Among 13 crystals that contain germanium, we look for one with a minimum direct gap of 2.80 eV, within 0.20 eV. Each candidate is calculated in turn, using PBE0@PBE in GPAW. Before these calculations, the structures were relaxed using PBEsol, which is not the method used for the values here.

The mean atomic mass is already known for every candidate and is listed below.

```json
[
  {"candidate": "GeO2", "structure": "P4_12_12", "mean atomic mass (u)": 35},
  {"candidate": "Si2GeC3", "structure": "I-4m2", "mean atomic mass (u)": 27},
  {"candidate": "Au2GeS3", "structure": "Cc", "mean atomic mass (u)": 94},
  {"candidate": "Al2Ge2O7", "structure": "C2/c", "mean atomic mass (u)": 28},
  {"candidate": "SiGeO4", "structure": "F-43m", "mean atomic mass (u)": 27},
  {"candidate": "SiGeSn2O8", "structure": "Cmmm", "mean atomic mass (u)": 39},
  {"candidate": "HfGeO4", "structure": "Cmmm", "mean atomic mass (u)": 53},
  {"candidate": "Si3Ge", "structure": "Imm2", "mean atomic mass (u)": 39},
  {"candidate": "Ge5PbC6", "structure": "P3m1", "mean atomic mass (u)": 54},
  {"candidate": "Si3Ge3N8", "structure": "Imm2", "mean atomic mass (u)": 30},
  {"candidate": "MgGa2GeN4", "structure": "I-4", "mean atomic mass (u)": 37},
  {"candidate": "Si3Ge", "structure": "R3m", "mean atomic mass (u)": 39},
  {"candidate": "GeCO4", "structure": "Cc", "mean atomic mass (u)": 25}
]
```

Among crystals that contain germanium, a higher mean atomic mass has mostly gone together with a smaller minimum direct gap in earlier results, and we use this to choose. For the first candidate, SiGeSn2O8, the calculation gives 4.02 eV. Too high. The next candidate, HfGeO4, has a higher mean atomic mass (53 u) and gives 4.17 eV. Here the rule of thumb fails, since HfGeO4 moves the result away from the target. We bear in mind that the mean atomic mass is not all that counts and continue. To bring the value down, we pick Ge5PbC6, whose mean atomic mass of 54 u is higher. This yields 2.67 eV. The search is therefore over: this crystal meets the requirement.